# Data on GeSiC2 (P-6m2): mean nearest-neighbour distance versus strain along [1-100] under uniaxial stress

At which strain along [1-100] under uniaxial stress does the mean nearest-neighbour distance of GeSiC2 (P-6m2) come to 1.825 Å, within 0.001 Å? The question was answered with PBE+D3(BJ) calculations carried out in VASP. Runs are available at -3, -2, -1 and 0 % and at no other settings, which means the setting in question can only be one of these.

Starting at -3 %, the calculation gives 1.798 Å. It is known that stretching a crystal usually moves its atoms apart. With the current value too low, this pointed the search toward -1 %, and the run there gave 1.815 Å. A straight line through the last two runs reaches the target at about +0.2 %, so the nearest available setting, 0 %, is taken next and gives 1.825 Å. That is close enough to 1.825 Å to fall within the tolerance, and no further runs were needed.